# Finding the share of In replaced by Zn that gives MgIn (Amm2) a target lattice parameter b

For MgIn (Amm2), find the share of In replaced by Zn that gives a lattice parameter b of 3.2341 Å, to within 0.0100 Å. You compute each setting with r2SCAN in the unnamed code. For this task, you pick your runs from 0, 33.3, 50, 83.3 and 100 % and from nothing else.

A first calculation at 100 % gives 3.0192 Å.

Since the first run sits at an end of the available range and falls short of the target, the search continues on the one side that is left. The next run uses 83.3 % and gives 3.2318 Å.

The value is within the tolerance, and the search ends after two runs.